# Finding the pressure that gives ReTeS (P-6m2) a target density

We want to find the pressure at which ReTeS (P-6m2) has a density of 9.47 g/cm³, to within 0.06 g/cm³, using PBE+D3(BJ) in VASP. Runs are only possible at the following settings: 0, 2, 4, 6 and 8 GPa.

At 4 GPa, the first calculation yields 10.19 g/cm³.

Our current value is too high. Physics points the way here: pressure raises the density. Following that, we moved to 2 GPa and obtained 9.88 g/cm³.

Drawing a straight line through the last two results puts the target near -0.6 GPa, so we run at 0 GPa, the closest setting available, and get 9.48 g/cm³.

This meets the tolerance, and the search is finished.